We sought, among 16 point defects in crystals that contain titanium, a crystal with a substitution energy of 2.0 eV, within 0.2 eV. The substitution energy was calculated for one candidate at a time with PBEsol in VASP. For reference, the values of change in volume per atom obtained in earlier calculations are summarised below for all candidates.

<table>
<tr><th>candidate</th><th>crystal structure</th><th>defect</th><th>change in volume (%)</th></tr>
<tr><td>PbTiO3</td><td>P4mm</td><td>In-doped, cell of 30 atoms</td><td>6.7</td></tr>
<tr><td>Hf3TiO8</td><td>I-42m</td><td>Zr-doped, cell of 24 atoms</td><td>0.4</td></tr>
<tr><td>TiSi</td><td>Cmmm</td><td>In-doped, +0.8% biaxial strain in the (010) plane, cell of 32 atoms</td><td>1.6</td></tr>
<tr><td>KLaTi2O6</td><td>P4/mmm</td><td>Cl-doped, cell of 40 atoms</td><td>3.3</td></tr>
<tr><td>TiSiO4</td><td>F-43m</td><td>V-doped, cell of 24 atoms</td><td>3.2</td></tr>
<tr><td>HfTiC</td><td>Cmmm</td><td>Zr-doped, cell of 24 atoms</td><td>1.8</td></tr>
<tr><td>Zr2HfTiN2</td><td>Amm2</td><td>C-doped, cell of 24 atoms</td><td>0.7</td></tr>
<tr><td>TiTaAl6</td><td>Cmmm</td><td>Sc-doped, cell of 32 atoms</td><td>1.2</td></tr>
<tr><td>Ti7TaSi8</td><td>Pmmm</td><td>Mg-doped, cell of 32 atoms</td><td>0.6</td></tr>
<tr><td>Ba2HfTiO6</td><td>Fm-3m</td><td>Sr-doped, cell of 40 atoms</td><td>-0.7</td></tr>
<tr><td>Ti3NbO8</td><td>Pmm2</td><td>Bi-doped, cell of 24 atoms</td><td>2.5</td></tr>
<tr><td>Ti3Al5</td><td>Pmmm</td><td>Pb-doped, cell of 32 atoms</td><td>1.6</td></tr>
<tr><td>Ti4CN</td><td>Cmmm</td><td>Mo-doped, cell of 24 atoms</td><td>-0.3</td></tr>
<tr><td>ZrTi2CN2</td><td>I4mm</td><td>B-doped, cell of 30 atoms</td><td>1.3</td></tr>
<tr><td>Ti2Pt2SiGe</td><td>R3m</td><td>B-doped, cell of 24 atoms</td><td>-1.3</td></tr>
<tr><td>Ti8N5</td><td>P-4m2</td><td>O-doped, cell of 26 atoms</td><td>-0.1</td></tr>
</table>

Earlier results for point defects in crystals that contain titanium show that those with a larger change in volume per atom mostly have a higher substitution energy, and this trend was used to guide the choice of candidates. We began with Mo-doped Ti4CN, obtaining a substitution energy of 0.6 eV. The value lies below the target. The next candidate, Sc-doped TiTaAl6, has a larger change in volume per atom of 1.2 % and yields 0.2 eV. That Sc-doped TiTaAl6 lies further from the target than expected shows that the change in volume per atom is not all that matters. Since the result is too low, a candidate with a larger change in volume per atom was selected, namely V-doped TiSiO4 (3.2 %), which gives 1.9 eV. This is the crystal sought, identified after three runs.